Using Quantum ESPRESSO with LDA, we search for the strain along [100] under uniaxial stress at which HgO (Pnma) reaches a minimum direct gap of 1.48 eV, within 0.01 eV. These calculations start from structures that had been relaxed with r2SCAN+D3(BJ), not with the method used for the values themselves. Calculations are available only at the following settings: -1.5, -0.75, 0, +0.75 and +1.5 %.

We start at 0 % and obtain 1.43 eV. This lies below the target. To learn which way the value moves, we add a run at +1.5 %, and it gives 1.38 eV.

A straight line through the last two runs reaches the target at about -1.50 %. The nearest available setting is -1.5 %, which gives 1.48 eV. The search therefore ends after three runs, since the result is within the tolerance.

The table below lists all of these runs in the order in which they were made.

| strain (%) | minimum direct gap (eV) |
|---|---|
| 0 | 1.43 |
| 1.5 | 1.38 |
| -1.5 | 1.48 |